# Screening crystals of space group P6_3/mmc for a chosen value of band gap

We search 14 crystals of space group P6_3/mmc for a band gap of 1.665 eV, within 0.200 eV, calculating one candidate at a time with r2SCAN in Quantum ESPRESSO. All structures had been relaxed with PBE before the properties were calculated with a different method.

The mean atomic mass is already known for every candidate and is listed below:

```
candidate  mean atomic mass (u)
SrReH9                       26
NaCl                         29
RbVBr3                       75
HfC                          95
AlN                          20
MgO                          20
CaReH9                       21
NaNbS2                       45
KCl                          37
RbVCl3                       49
Ti2AlC                       34
BaTiS3                       56
BaNaPdH3                     45
BaReH9                       30
```

Earlier results for crystals of space group P6_3/mmc show that those with a higher mean atomic mass mostly have a smaller band gap, and we use this to guide the choice of the next candidate. Beginning with HfC, we find a band gap of 0.000 eV. Since the result is below the target, we turn to a crystal with a lower mean atomic mass, namely RbVBr3 (75 u). It gives 1.781 eV. This crystal satisfies the target of 1.665 eV, which ends the search.